## Pressure as a route to a target lattice parameter b in YCuSO (Pmm2)

At which pressure does the lattice parameter b of YCuSO (Pmm2) reach 4.200 Å, within 0.004 Å? Calculations with AM05+U in VASP answer this. Runs could be performed at 0, 5, 10, 15 and 20 GPa and at no other settings.

The first run, at 0 GPa, gives 4.220 Å. Here the value was too high, and pressure usually shortens the lattice parameters. The next setting chosen on that basis was 5 GPa, giving 4.201 Å. The result falls within the tolerance, which concluded the search.